### Searching crystals that contain sulfur for a target shear modulus

Among 10 crystals that contain sulfur, we look for a shear modulus of 16 GPa, within 1 GPa. One candidate at a time, SevenNet-0+D3(BJ) calculations in SevenNet 0.13.0 give the shear modulus.

The table below lists the volume per atom of each candidate from earlier calculations.

| candidate | structure | volume per atom (Å³) |
|---|---|---|
| PtSn2SeS5 | Cm | 20.80 |
| Cd4TeSeS2 | P3m1 | 28.26 |
| HfSnSe2S2 | P2/m | 23.04 |
| Bi4S4I3Cl | Pm | 28.77 |
| Zr3HfS8 | I-42m | 20.11 |
| CuBSeS | I2_12_12_1 | 15.07 |
| WMoSe2S2 | P-6m2 | 18.62 |
| In2CuAgS4 | Ama2 | 22.59 |
| AlGaS3 | Cm | 18.77 |
| GaIn3Se2S2 | Pm | 26.82 |

Earlier results for crystals that contain sulfur suggest a rule of thumb. If the volume per atom is larger, the shear modulus is mostly lower, and this steers the search.

We start with GaIn3Se2S2, which gives 14 GPa. Since the value is too low, we try HfSnSe2S2, which has a smaller volume per atom (23.04 Å³). It gives 17 GPa. This crystal matches the target of 16 GPa, and the search ends.